# Target band gap: candidates among crystals that contain fluorine

Among 9 crystals that contain fluorine, we look for a band gap of 4.174 eV within 0.300 eV, calculating one candidate after another with PBEsol+D3 in GPAW 26.7.0. All crystals entered the calculations in structures previously relaxed with PBEsol.

The mean atomic masses of the candidates, known in advance, are:

| candidate | mean atomic mass (u) |
|---|---|
| BeF2 (P6_222) | 15.7 |
| Rb2InAgF6 (Fm-3m) | 50.8 |
| CdF2 (P6_222) | 50.1 |
| Cs2InAgF6 (Fm-3m) | 60.2 |
| MgF2 (P6_222) | 20.8 |
| ZnF2 (P6_222) | 34.5 |
| MgZnNF (P-6m2) | 30.7 |
| AlF3 (R-3c) | 21.0 |
| Li4CuAsF3 (P6/mmm) | 24.8 |

The choice is guided by earlier results for crystals that contain fluorine: where the mean atomic mass is higher, the band gap is mostly smaller.

We begin with BeF2, which gives 8.033 eV. Too high. The next choice is ZnF2, whose mean atomic mass of 34.5 u is higher, and its result is 4.172 eV. This crystal falls within the tolerance and is therefore the match. The search took two runs.